Using LDA in SIESTA, candidates from 10 films with (010) faces that contain sulfur are calculated one after another until one has an ionisation energy of 5.406 eV, within 0.060 eV. Structures were relaxed beforehand with PBEsol. Known band gap of the candidates, from earlier calculations, is listed below.

| candidate | crystal structure | film | band gap (eV) |
|---|---|---|---|
| AgBi2S3Cl(010) | P2_1/m | 7.9 Å | 0.905 |
| Zn2SeS(010) | Cm | 5.8 Å | 2.800 |
| Cu2SnS3(010) | Cc | 17.1 Å | 0.148 |
| Li2ScBiS4(010) | C2/m | 7.6 Å | 2.262 |
| ZnCd3Se2S2(010) | Cm | 10.3 Å | 1.774 |
| Ge3TeSeS(010) | Cm | 5.9 Å | 0.587 |
| NaLiS2(010) | C2/m | 11.4 Å | 0.953 |
| Pb5SeS4(010) | Immm | 8.9 Å | 0.799 |
| Ge2TeS(010) | Cm | 9.9 Å | 0.569 |
| Na2SO4(010) | Fddd | 12.2 Å | 4.314 |

Guide for films with (010) faces that contain sulfur, from earlier results: a larger band gap mostly comes with a higher ionisation energy.

1. The first candidate is Zn2SeS(010). Its ionisation energy comes out at 6.123 eV.
2. Above the target. A smaller band gap is tried with NaLiS2(010) (0.953 eV), which gives 4.712 eV.
3. Joining the last two results by a straight line points to a band gap of about 1.861 eV. Among the rest, ZnCd3Se2S2(010), at 1.774 eV, is closest. Its result is 6.019 eV.

No match found. The expected band gap runs from 0.953 eV to 1.774 eV, based on the results so far and the search rule. No untried candidate lies in this interval. The nearest result was that of ZnCd3Se2S2(010), at 6.019 eV.